This section determines the biaxial strain in the (001) plane for which the in-plane stress of Ag (C2/m) is -2.445 GPa within 0.200 GPa. All runs use PBE in Quantum ESPRESSO 7.5. Runs are available at -2.4, -1.2, +1.2 and +2.4 % and at no intermediate or further settings.

The run at +1.2 % is the first and gives 0.774 GPa.

The result so far is too high. Since more stretching needs more tensile stress, the next run used -1.2 %, which gave -1.119 GPa.

From the last two runs, a linear estimate gives roughly -2.9 %. The next run is therefore at -2.4 %, the nearest possible setting, and gives -2.498 GPa.

This meets the target within the tolerance. The search stops here, with three runs made in total.